For HfS2 (CdI2 type), the aim is a volume per atom of 19.85 Å³, within 0.04 Å³, and the quantity to be varied is the uniaxial strain along z. The calculations were carried out at the PBEsol level in the unnamed plane-wave code. Calculations are, however, available only at -3, -2.5, -2, -1, 0, +0.5, +1, +1.5, +2 and +2.5 %, so the answer must be drawn from these settings alone.

A first calculation at −3 % produces 19.65 Å³. It is known that stretching a crystal usually gives it more volume. As the result obtained so far is too low, the search moves accordingly to −2.5 %, where the value is 19.75 Å³. Taking the last two results to lie on a straight line gives an estimate of about −2.00 %, and the run is made at the nearest available setting, −2 %. It gives 19.85 Å³. With the target met to within the tolerance, nothing further is required.